NiPd4Pt3Si8 (Pm): volume per atom as a function of strain along [100] under uniaxial stress

Calculations with MACE-MPA-0, performed in MACE 0.3.16, were used to establish at which strain along [100] under uniaxial stress the volume per atom of NiPd4Pt3Si8 (Pm) came to 14.530 Å³ within a tolerance of 0.010 Å³. Runs were possible only at the following settings: -3, -1.5, 0, +1.5 and +3 %.

The initial setting was 0 %, for which 14.628 Å³ was obtained. The current value was too high, and because stretching a crystal usually gives it more volume, the search turned to the side this implied. At -3 % the result was 14.506 Å³. The target lay between the results at -3 % and 0 %, so the next run was made at -1.5 %, between the two. It gave 14.564 Å³. The target of 14.530 Å³ lay between the results for the neighbouring settings -3 % and -1.5 %, but neither came within the tolerance. The closer of the two was -3 %, with 14.506 Å³. A straight-line interpolation between the two results placed the target at about -2.4 %.

The table below lists each of these runs in the order in which it was performed.

| strain (%) | volume per atom (Å³) |
|---|---|
| 0 | 14.628 |
| -3 | 14.506 |
| -1.5 | 14.564 |